The task is to pick out, among 16 crystals of three elements, one with an isotopically pure lattice thermal conductivity at 300 K of 34.4 W/(m K), within 3.0 W/(m K). Each candidate is calculated in turn with PET-OMat-S in UPET 0.3.1.

For every candidate, the Debye temperature is known from previous calculations, as the following table shows.

<table>
<tr><th>candidate</th><th>structure</th><th>elastic Debye temperature (K)</th></tr>
<tr><td>HfGeO4</td><td>Pmn2_1</td><td>560.6</td></tr>
<tr><td>NaLi2P</td><td>Heusler</td><td>503.8</td></tr>
<tr><td>Sc2AlN3</td><td>P-3m1</td><td>858.8</td></tr>
<tr><td>MgGa2Se4</td><td>I-42m</td><td>235.6</td></tr>
<tr><td>In3Sb2P</td><td>Imm2</td><td>213.5</td></tr>
<tr><td>In6SbP5</td><td>P3m1</td><td>256.4</td></tr>
<tr><td>NaLi7Se4</td><td>P-43m</td><td>341.4</td></tr>
<tr><td>ScAlN2</td><td>P-4m2</td><td>624.4</td></tr>
<tr><td>Ga7InSb8</td><td>F-43m</td><td>235.0</td></tr>
<tr><td>MgHg2S3</td><td>Imm2</td><td>200.2</td></tr>
<tr><td>MgSiO3</td><td>R3c</td><td>953.1</td></tr>
<tr><td>VRuSb</td><td>half-Heusler</td><td>273.9</td></tr>
<tr><td>Al5InP6</td><td>P3m1</td><td>466.1</td></tr>
<tr><td>GaAl3N4</td><td>P-43m</td><td>820.2</td></tr>
<tr><td>Al6SbP5</td><td>P3m1</td><td>451.4</td></tr>
<tr><td>CaMg2As2</td><td>P-3m1</td><td>372.2</td></tr>
</table>

In earlier calculations on crystals of three elements, a higher Debye temperature has mostly been accompanied by a higher isotopically pure lattice thermal conductivity at 300 K, which gives the search a sensible direction. First in line is CaMg2As2, with a calculated isotopically pure lattice thermal conductivity at 300 K of 5.4 W/(m K). That is too low, so the next candidate should have a higher Debye temperature: ScAlN2, with 624.4 K. It gives 87.6 W/(m K). On a linear estimate from the last two results, the target lies at a Debye temperature near 461.2 K. Al5InP6, with 466.1 K, is the closest of the remaining crystals and gives 33.5 W/(m K). The result sits close enough to the target to settle the matter, and the search ends with this crystal after three runs.